I searched for the pressure that gives HgSe (zinc blende) a density of 7.73 g/cm³, accepting a deviation of 0.06 g/cm³. All runs used r2SCAN with the unnamed plane-wave code. Runs are possible at -2, -1, 0, 0.9, 2.1, 9, 15, 22.5 and 30 GPa and at no other settings.

At 0 GPa, the calculation gives 7.85 g/cm³. At this point the result is too high. It is known that pressure raises the density, so the search moves to -2 GPa. This gives 7.51 g/cm³.

Linearly, the target would be reached at about -0.71 GPa. The nearest setting available is -1 GPa, and it yields 7.69 g/cm³. That is close enough to the target of 7.73 g/cm³, and the search concludes after three runs.